Calculations with PBEsol in VASP 6.6.1 are used to find the strain along [1-100] under uniaxial stress at which the maximum zone-centre phonon frequency without LO shift of NaLuS2 (R-3m) comes to 274.73 cm⁻¹, within 0.40 cm⁻¹. For this question the available settings are 0, +1.5, +3 and +4.5 %. No other values can be computed.

The result of the first run, at 0 %, is 283.35 cm⁻¹. The first run used a setting at one end of the available range, and its result was too high. Only settings on one side of it remain, so the next run uses +3 %, which gives 277.59 cm⁻¹. Drawing a straight line through the two latest points puts the target at roughly +4.5 %. At +4.5 %, the nearest available setting, the result is 274.99 cm⁻¹. Since this falls within the tolerance, the search is complete after three runs.